Looking through films with (11-20) faces that contain tin for a wanted ionisation energy

Which of 11 films with (11-20) faces that contain tin has an ionisation energy of 5.19 eV, within 0.03 eV? The ionisation energy is calculated with PBE in CP2K, one candidate at a time. These calculations use geometries relaxed earlier with PBEsol. Previously calculated band gap per candidate:

```json
[
  {"candidate": "GeSnTeS(11-20)", "crystal structure": "R3m", "film": "4.1 Å", "band gap (eV)": 1.0},
  {"candidate": "Si3Sn(11-20)", "crystal structure": "P3m1", "film": "6.0 Å, H-capped", "band gap (eV)": 2.2},
  {"candidate": "Ge2SnTe2Se(11-20)", "crystal structure": "P3m1", "film": "8.3 Å", "band gap (eV)": 0.7},
  {"candidate": "Si2GeSn(11-20)", "crystal structure": "R3m", "film": "8.1 Å, H-capped", "band gap (eV)": 1.1},
  {"candidate": "Cd2SnTeSe2(11-20)", "crystal structure": "P3m1", "film": "4.2 Å", "band gap (eV)": 2.0},
  {"candidate": "SnPb4Se5(11-20)", "crystal structure": "R-3m", "film": "8.6 Å", "band gap (eV)": 0.8},
  {"candidate": "SnPbSeS(11-20)", "crystal structure": "P3m1", "film": "4.1 Å", "band gap (eV)": 1.4},
  {"candidate": "CdSnSb2(11-20)", "crystal structure": "R3m", "film": "4.6 Å", "band gap (eV)": 0.7},
  {"candidate": "Mg3Zn5Sn2O10(11-20)", "crystal structure": "–", "film": "8 Å, Sn at the surface", "band gap (eV)": 1.9},
  {"candidate": "SnC(11-20)", "crystal structure": "wurtzite", "film": "3.6 Å, H-capped", "band gap (eV)": 4.0},
  {"candidate": "GeSn2Te2S(11-20)", "crystal structure": "P3m1", "film": "8.4 Å", "band gap (eV)": 0.6}
]
```

Earlier results for films with (11-20) faces that contain tin show that those with a larger band gap mostly have a higher ionisation energy. Used this to choose the next candidate.

Began with SnC(11-20) and got 5.26 eV. Going to a smaller band gap because the value is too high: Si3Sn(11-20), band gap 2.2 eV, result 5.17 eV. This meets the target. Crystal Si3Sn(11-20), result 5.17 eV, total two runs.